The question addressed here is what pressure gives Mn3SnN (R-3m) a density of 8.767 g/cm³, within 0.060 g/cm³. It is answered by a sequence of PBE calculations in VASP. Calculations are available only at the following settings: 0, 4, 8, 12 and 16 GPa.

A first calculation at 0 GPa returns 7.809 g/cm³. So far the result is too low. It is known that pressure raises the density. The search therefore moves to 4 GPa, which yields 8.113 g/cm³. A straight line through the last two runs reaches the target at about 12.6 GPa. The nearest available setting is 12 GPa, which gives 8.806 g/cm³. With this result inside the tolerance, the search is complete after three runs.